For InCuPI (I2_12_12_1), the shear strain between [010] and [001] is sought at which the mean nearest-neighbour distance equals 2.463 Å, within 0.001 Å. Calculations with PBE, carried out in the unnamed plane-wave code, provide the answer. Only the settings 0, +1.5, +3 and +4.5 % are accessible to calculation.

Starting at 0 %, one obtains 2.470 Å. A value that is too high at the extreme setting used first confines the search to one side. Accordingly, the next run is made at +3 % and gives 2.457 Å. According to a straight line through the last two points, the target lies at about +1.6 %. Of the available settings, +1.5 % is nearest. It yields 2.463 Å. The run at +1.5 %, giving 2.463 Å, satisfies the target of 2.463 Å. In all, three runs were made.